At what strain along [0001] under uniaxial stress does the uniaxial stress of Al3Pt2 (P-3m1) come to -4.5 GPa within 0.7 GPa? I determined this with MEAM calculations in LAMMPS 22 Jul 2025. The available runs cover -2.4, -1.2, +1.2 and +2.4 % and nothing in between.

At +2.4 % the result is 5.1 GPa. At this point the value was too high, and it is known that more stretching needs more tensile stress. Following that, I tried +1.2 %, which gave 2.8 GPa. By a linear estimate from the last two runs, the target lies near -2.6 %. I run the closest available setting, -2.4 %, and get -6.7 GPa. From a straight line through the last two runs I expect the target near -1.6 %, so I go to -1.2 %, the closest available. The result is -3.1 GPa. No available setting hits the target of -4.5 GPa within the tolerance. It lies between the results of -2.4 % and -1.2 %, which are next to each other. Of these two, -1.2 % comes closest, giving -3.1 GPa. By a straight line between them, the target would be reached at about -1.7 %.